The question is which of 13 films with (10-10) faces reaches an ionisation energy of 4.946 eV, within 0.050 eV. I compute the candidates one by one with r2SCAN in GPAW 26.7.0. The geometries used here had been relaxed with PBEsol in advance. For each candidate, the band gap is available from earlier calculations:

```
candidate,crystal structure,film,band gap (eV)
Sn(10-10),P6_3/mmc,"4.0 Å, H-capped",1.444
ZnS(10-10),wurtzite,13.1 Å,2.838
Li2HfF6(10-10),P-31m,8.6 Å,8.421
BP(10-10),wurtzite,13.8 Å,0.630
SiC(10-10),P6_3mc,"10.7 Å, H-capped",2.991
ZnTe(10-10),–,"7 Å, Te at the surface",2.250
Zn2TeSe(10-10),–,"7 Å, Se at the surface",2.410
Sr2MgH5I(10-10),–,"9 Å, I at the surface",2.595
CdSe(10-10),–,"11 Å, Se at the surface",1.559
GaN(10-10),wurtzite,11.0 Å,2.120
AlGaCu2O4(10-10),P-3m1,12.6 Å,1.225
Li3N(10-10),P6/mmm,12.5 Å,1.186
AlN(10-10),wurtzite,16.2 Å,3.288
```

For films with (10-10) faces, a larger band gap has mostly gone with a higher ionisation energy in earlier results, and this guided my choice.

My first calculation is for Li3N(10-10) and gives 2.827 eV. Too low, so next comes AlN(10-10) with a larger band gap of 3.288 eV, giving 5.857 eV. Drawing a straight line through the last two results, I expect the target at a band gap of about 2.656 eV. Sr2MgH5I(10-10), with 2.595 eV, is nearest and gives 5.454 eV. The last two results, joined by a straight line, suggest a band gap of about 1.721 eV. I take CdSe(10-10) (1.559 eV) as the nearest candidate left and get 5.912 eV. Contrary to the rule of thumb, CdSe(10-10) took the value further from the target. The band gap clearly does not decide everything, and I go on. To bring the value down, I pick AlGaCu2O4(10-10), with a smaller band gap (1.225 eV), and get 4.972 eV. So this crystal is the one I was looking for, found after five runs.